Finding the strain along [001] under uniaxial stress that gives Hf2TiGeO8 (P2) its target transverse strain

At which strain along [001] under uniaxial stress does the transverse strain of Hf2TiGeO8 (P2) hit -0.56 %, within 0.05 %? We find out by running PET-MAD-S 1.6 calculations in UPET 0.3.1. The settings available for runs are -1.5, -0.75, +0.75 and +1.5 %, and only those.

Starting point: +0.75 %, which gives -0.27 %. So far the result is too high. We know that a crystal that is stretched in one direction usually shrinks across it, so that points to +1.5 % as the next setting. It gives -0.54 %. That is inside the tolerance, so the search stops here after two runs.